Screening crystals that contain carbon for a target elastic constant C11

This search aims to find which of 13 crystals that contain carbon reaches an elastic constant C11 of 121.4 GPa, to within 10.0 GPa. The calculations use PET-MAD-S 1.6 in UPET 0.3.1, one crystal after another.

For every candidate, the formation energy is known from previous calculations, as the following table shows.

```
candidate           formation energy (eV/atom)
Si4SnPbC4 (P3m1)                         0.282
Si5Ge6C (P3m1)                           0.242
Hf6AlSiC4 (P-6m2)                       -0.952
HfNbC (R3m)                             -0.666
TaW2CN2 (P-6m2)                         -0.586
Hf3Mo3C2N4 (P3m1)                       -0.774
TiAlWC (P-3m1)                          -0.419
Ta2CS (P6_3/mmc)                        -0.889
HfWCN (P4/mmm)                          -0.741
GePb5C4 (R3m)                            1.258
Ga2InAg3C3 (P-62m)                       0.555
In2CS (P3m1)                             0.087
Ge5PbC6 (P3m1)                           0.626
```

Past results for crystals that contain carbon suggest that a higher formation energy mostly comes with a lower elastic constant C11. The search leans on that tendency when picking candidates. To start with, Ge5PbC6 is calculated and gives 338.6 GPa. That is too high, so the next candidate should have a higher formation energy: GePb5C4, with 1.258 eV/atom. It gives 116.5 GPa. That is within the tolerance, so this crystal is the one the search was looking for, found after two runs.